## Finding the share of La replaced by Bi that gives LaInO3 (Pnma) a chosen lattice parameter c

Let me now determine at which share of La replaced by Bi the lattice parameter c of LaInO3 (Pnma) equals 5.630 Å to within 0.005 Å. I calculate it with PBEsol, running VASP 6.6.1. The runs I have available cover 0, 25, 50, 75 and 100 % and nothing in between.

My first calculation is at 0 %. It gives 5.702 Å.
My first run used a setting at one end of the range, and the value came out too high. That leaves settings on one side only, so I try 25 % next, which gives 5.672 Å.
The linear estimate from the last two runs is about 60 %. The nearest setting I can use is 50 %, and there I obtain 5.631 Å.
That is within the tolerance, so I stop here.